The task is to find, among 11 crystals that contain bromine, a crystal with a formation energy of 0.2484 eV/atom give or take 0.0500 eV/atom. We work through the candidates one by one, using LDA in GPAW. Here are the values of mean nearest-neighbour distance for the candidates, known from earlier calculations.

| candidate | mean nearest-neighbour distance (Å) |
|---|---|
| Mg2PbSbBr3 (P4/mmm) | 2.87 |
| RbNaPb2Br6 (P4/mmm) | 3.11 |
| Cu2BrN (C2) | 2.04 |
| Mg2SnPBr3 (P4/mmm) | 2.75 |
| CsPbIBr2 (P4/mmm) | 3.17 |
| Ca2AsBr (R-3m) | 2.90 |
| Ga2AsBr (Pmn2_1) | 2.45 |
| Mg2BiBr (R3m) | 2.75 |
| LiGaBr4 (Cmmm) | 2.51 |
| Y3C2Br (P-3m1) | 2.51 |
| CsPbBr2Cl (P4/mmm) | 3.06 |

When choosing among crystals that contain bromine, it helps that a larger mean nearest-neighbour distance has mostly gone with a lower formation energy in earlier results for such crystals. We let this guide the search.

Starting with Ga2AsBr, we find a formation energy of -0.2937 eV/atom. That is too low, so next we take a crystal with a smaller mean nearest-neighbour distance: Cu2BrN, whose mean nearest-neighbour distance is 2.04 Å. It gives 0.2595 eV/atom. With that, this crystal meets the target of 0.2484 eV/atom, and no further candidates need checking.